### Searching crystals with the cubic perovskite structure for a chosen density

The task: find, among 9 crystals with the cubic perovskite structure, a crystal whose density equals 6.39 g/cm³ to within 0.07 g/cm³. PBE+D4 calculations in CP2K 2026.2 handle one candidate at a time. Each candidate comes with a known mean atomic mass, listed below.

```
candidate  mean atomic mass (u)
KMgF3                      24.1
CsTlBr3                   115.4
BaLiF3                     40.3
CsCdF3                     60.5
CsHgF3                     78.1
BaLiCl3                    50.1
CsSrF3                     55.5
CsCaF3                     46.0
BaLiH3                     29.5
```

Earlier results for crystals with the cubic perovskite structure show that those with a higher mean atomic mass mostly have a higher density. We use this to guide the choice.

We start with BaLiH3, which gives 3.94 g/cm³. Too low, so we turn to a higher mean atomic mass and pick CsHgF3 (78.1 u). The result is 6.40 g/cm³. This meets the target 6.39 g/cm³, so this crystal is the one we look for. The search ends after two runs.